Screening crystals of space group R-3m for a prescribed elastic constant C33

Calculations with PBEsol in VASP 6.6.1 are used to search 13 crystals of space group R-3m for one with an elastic constant C33 of 47.5 GPa, within 10.0 GPa. Only one candidate is calculated at a time. The following values of the volume per atom are available from earlier calculations.

| candidate | volume per atom (Å³) |
|---|---|
| Mg3Zn2O5 | 9.50 |
| GaCuO2 | 10.94 |
| Sb | 29.87 |
| LiAgH2 | 10.12 |
| BaZnC2O6 | 12.12 |
| NaYF4 | 13.74 |
| RbLuTe2 | 34.88 |
| CaPbSe2 | 27.13 |
| ZrHfO4 | 10.69 |
| LaOF | 15.52 |
| Hf2AlN | 15.44 |
| Nb2AlN | 13.93 |
| Sc2Ni3S2 | 14.53 |

The selection is guided by earlier results for crystals of space group R-3m, in which a larger volume per atom mostly accompanies a lower elastic constant C33.

For BaZnC2O6, taken first, the elastic constant C33 comes out as 92.2 GPa. A value above the target calls for a crystal with a larger volume per atom. The choice falls on Sc2Ni3S2 (14.53 Å³), which yields 170.1 GPa. The result for Sc2Ni3S2 has moved away from the target, contrary to the rule of thumb, so the volume per atom is evidently not all that matters. The search is nevertheless continued. As the result is too high, CaPbSe2 is taken next, its volume per atom of 27.13 Å³ being larger. The calculation gives 83.5 GPa. If the last two results are joined by a straight line, the target corresponds to a volume per atom of roughly 32.37 Å³. Among those not yet calculated, Sb (29.87 Å³) is nearest, and the result is 52.5 GPa. This meets the target: Sb gives 52.5 GPa.